The aim of this part is to find the biaxial strain in the (001) plane at which the mean nearest-neighbour distance of Al5Ni2IrRu2 (P4mm) reaches 2.552 Å, to within 0.001 Å, using MACE-MPA-0 calculations in MACE. Only the settings 0, +0.75, +1.5 and +2.25 % were available for the runs.

I started with a run at 0 %, which gives 2.545 Å. Physics gives a clear hint here: stretching a crystal usually moves its atoms apart. With the value too low, the next setting to try was +1.5 %, and it produced 2.559 Å. According to a straight line through the last two points, the target lies at about +0.75 %. The nearest setting that can be used is +0.75 %, which gives 2.552 Å. As this falls within the allowed deviation from 2.552 Å, the search stopped here, having taken three runs in total.

Every run described in this section appears in the table below, ordered from first to last.

| strain (%) | mean nearest-neighbour distance (Å) |
|---|---|
| 0 | 2.545 |
| 1.5 | 2.559 |
| 0.75 | 2.552 |